Task: find which of 14 crystals that contain arsenic has a mean nearest-neighbour distance of 2.23 Å, within 0.02 Å. The mean nearest-neighbour distance is calculated for one candidate at a time with PBEsol in GPAW 26.7.0.

For guidance, the mean atomic mass of each candidate is known and tabulated here.

```
candidate          mean atomic mass (u)
MoAs (P6_3/mmc)                   85.44
Ga2InAs3 (I-4m2)                  79.84
CdSnAs2 (I-42d)                   95.24
Ca3VAs2C (P-6m2)                  47.58
ZnSnAsP (P3m1)                    72.50
CaCdAsI (P-6m2)                   88.58
AlGaIn2As4 (Amm2)                 78.25
SrAs2S6 (P-31m)                   47.76
ZnSnAsP (Cc)                      72.50
KAsF6 (R-3m)                      28.50
AlGa4As5 (Cm)                     68.05
ScTaAl2As2 (F222)                 71.62
Ni6BAs2 (P-62m)                   56.98
NbWAsP3 (Cm)                      74.10
```

For crystals that contain arsenic, earlier results link a higher mean atomic mass to a mostly larger mean nearest-neighbour distance. The next candidate is chosen on that basis.

The search begins with AlGaIn2As4, for which the result is 2.51 Å. Too high. Moving to a lower mean atomic mass, Ni6BAs2 (56.98 u) is calculated and yields 2.22 Å. This crystal meets the target, and no further candidates need to be checked.